Al3AgAs2Te2 (P-4m2): matching a target lattice parameter c through the share of As replaced by P

In this example we wanted to know at which share of As replaced by P the lattice parameter c of Al3AgAs2Te2 (P-4m2) reached 12.19 Å, within 0.01 Å. We answered this with PBEsol calculations in the unnamed plane-wave code. We could only run calculations at 0, 25, 50, 75 and 100 %, so we limited the search to these settings.

We started at 0 % and got 12.26 Å. We had started at one end of the range, and the result there was already too high. Because no setting lay further out on that side, the search could only continue in the other direction. The next run used 25 % and returned 12.23 Å. We drew a straight line through the last two results. It crossed the target at about 58 %, so we ran the nearest available setting, 50 %, and got 12.19 Å. Since this was close enough to the target of 12.19 Å, no further runs were needed.